### Search for the share of N replaced by C at which HfN (rock salt) reaches a target mean nearest-neighbour distance

For HfN (rock salt), the share of N replaced by C is varied until the mean nearest-neighbour distance is 2.306 Å within 0.003 Å. All runs use PBE in CP2K. The settings open to calculation are 0, 25, 50, 75 and 100 %, and no others.

The first run, at 0 %, gives 2.262 Å.

Run one, at the limit of the range, gave too low a value, which leaves the settings on one side. Of these, 25 % is next and yields 2.276 Å.

A straight line through the last two runs reaches the target at about 79 %. The nearest available setting, 75 %, gives 2.305 Å.

The result is within the tolerance, and the search stops.